Calculations with PBEsol in the unnamed plane-wave code serve to locate the biaxial strain in the (001) plane at which ZrN (rock salt) reaches a density of 7.594 g/cm³, within 0.010 g/cm³. Only the settings -2.25, -1.5, -0.75 and 0 % were available for the runs.

A first run is made at 0 % and gives 7.410 g/cm³. With the value too low, the choice of the next setting follows from the fact that stretching a crystal usually lowers its density. It is −1.5 %, with a result of 7.592 g/cm³. With this value inside the tolerance, the search stops after two runs.